Calculations with PET-OMAD-S+D3(BJ) in UPET 0.3.1 are used to determine the biaxial strain in the (001) plane at which SnF4 (I4/mmm) has a volume per atom of 13.57 Å³, to within 0.04 Å³. No settings other than -1.6, -0.8, 0, +0.8 and +1.6 % were considered in the runs.

At 0 %, the initial run returns 13.14 Å³. The current value is too low, and the physics offers a clear guide here: stretching a crystal usually gives it more volume. Following this, the search turns to +1.6 %, where the value is 13.57 Å³. With the result now inside the tolerance, the search ends. It required two runs in all.